Which of 14 crystals of space group P4/mmm that contain oxygen has a density of 8.068 g/cm³, within 0.100 g/cm³? I calculated the density for one candidate at a time, using MACE-MPA-0 in MACE. Below is the mean atomic mass of each candidate, which is already known.

| candidate | mean atomic mass (u) |
|---|---|
| NaLiIn2O2 | 48.6 |
| Cs2TaNbO6 | 63.6 |
| K2ScTa2O8 | 47.2 |
| Cs2ScTa2O8 | 61.6 |
| CaOsSeO2 | 68.3 |
| EuBi2BrO4 | 89.2 |
| Ba4ZrHf2TiO12 | 61.9 |
| Ba2SrHf3O9 | 69.4 |
| Ca2LiGaO4 | 27.6 |
| ScSn2BiO6 | 58.7 |
| Ca2Ir2O5 | 60.5 |
| Mn2AlAgO6 | 34.1 |
| La3Ti2AlO9 | 45.6 |
| HfAl2SnO6 | 44.7 |

Earlier results for crystals of space group P4/mmm that contain oxygen point to a rule that holds for most of them: a higher mean atomic mass goes with a higher density. The candidates were picked on that basis.

1. For CaOsSeO2, the first candidate, the result is 6.942 g/cm³.
2. Since the value is too low, the next choice is EuBi2BrO4, whose mean atomic mass is higher at 89.2 u. The result is 8.043 g/cm³.

The target is met by EuBi2BrO4, with 8.043 g/cm³, after two runs in total.